Out of 13 crystals of three elements, we want the one with a density of 10.96 g/cm³, give or take 0.30 g/cm³. Each candidate gets its own r2SCAN run in GPAW 26.7.0.

First, the mean atomic mass. We already have it for all of them:

| candidate | structure | mean atomic mass (u) |
|---|---|---|
| MgGeP2 | P3m1 | 39.7 |
| CoCuSn2 | P-3m1 | 90.0 |
| TiRu2Mo | P4/mmm | 86.5 |
| CrMoO6 | P4/mmm | 30.5 |
| MgGeN2 | R3m | 31.2 |
| LiInSe2 | P3m1 | 69.9 |
| Cu2AuSb | F-43m | 111.5 |
| Zn2TeS | Cm | 72.6 |
| KNiF3 | cubic perovskite | 31.0 |
| CaY2Se4 | P2/m | 76.3 |
| Al3AsP2 | Imm2 | 36.3 |
| AlMoGe | P3_212 | 65.2 |
| Al2GaSb3 | P3m1 | 81.5 |

Earlier results for crystals of three elements show a pattern. Those with a higher mean atomic mass mostly have a higher density. We use that to pick the next candidate.

1. First candidate: CoCuSn2. Result: 8.49 g/cm³.
2. Below target. Next is Cu2AuSb, whose mean atomic mass is higher, at 111.5 u. We get 11.02 g/cm³.

Good. This is the crystal we wanted.